The task: find the strain along [001] under uniaxial stress at which the density of IrRuSi2 (P4/mmm) comes to 10.921 g/cm³, within 0.003 g/cm³. The runs use PBE in SIESTA 5.4.2. Only a limited set of settings is available. It consists of -1.5, 0, +1.5 and +3 %.

Run one is at 0 %. It yields 10.976 g/cm³. Our value is too high. Because stretching a crystal usually lowers its density, the search moves toward +3 %. That run gives 10.919 g/cm³. The result matches 10.921 g/cm³ within the tolerance. We stop here.